**Density of states near the Fermi level of NaYBi (I4/mmm) as a function of biaxial strain in the (001) plane**

The biaxial strain in the (001) plane required for NaYBi (I4/mmm) to have a density of states near the Fermi level of 0.50 states/eV per atom, within a tolerance of 0.01 states/eV per atom, is found through a series of PBE calculations in VASP 6.6.1. Runs can be carried out at -4.5, -3, -1.5 and 0 %, and at no other setting.

A first calculation at 0 % yields 0.45 states/eV per atom. The value from the first run, made at the end of the available range, is too low. The search accordingly moves to the settings that remain on one side, beginning with -1.5 %, which gives 0.46 states/eV per atom. Because the previous step fell short, the setting is advanced to -4.5 %. The result is 0.58 states/eV per atom. A linear estimate from the last two results places the target near -2.5 %. The closest setting available, -3 %, yields 0.50 states/eV per atom. The target of 0.50 states/eV per atom is thereby met within the tolerance, and the search ends after four runs.